The biaxial strain in the (001) plane is varied until the density of ZnS (zinc blende), calculated with PBE in Quantum ESPRESSO, lies within 0.007 g/cm³ of 4.086 g/cm³. Calculations are available only at -1.5, 0, +1.5 and +3 %.

The search starts at 0 %, which gives 4.032 g/cm³. So far the result is too low, and stretching a crystal usually lowers its density. The search therefore continues with -1.5 %, giving 4.084 g/cm³. The search therefore ends, since the result is within the tolerance.